The aim here is to find the pressure for which Zr (hcp) has a transverse speed of sound of 2.076 km/s, to within 0.007 km/s. Calculations were carried out with VASP at the PBEsol level. Runs are available at 0, 1.5, 3 and 4.5 GPa and at no other settings.

We began at 0 GPa, which yields 2.169 km/s. Since the first run was made at an extreme setting and the value obtained was too high, the remaining settings all lie on one side. Of these, 1.5 GPa is the next, and it gives 2.128 km/s.

A straight line through the last two runs reaches the target at about 3.4 GPa. The nearest available setting is 3 GPa, which gives 2.079 km/s. As this falls within the tolerance, the search stops, having taken three runs in total.